I want to find the pressure at which the mean nearest-neighbour distance of LiZnB2 (P-6m2) reaches 1.9225 Å, within 0.0020 Å, using PBE calculations in GPAW. I can only run the calculations at 0, 2, 4 and 6 GPa.

At 2 GPa the result is 1.9105 Å.

Result is too low. From physics, pressure usually brings the atoms closer together. Next I ran 0 GPa, and it gave 1.9225 Å.

Close enough to 1.9225 Å. Search done.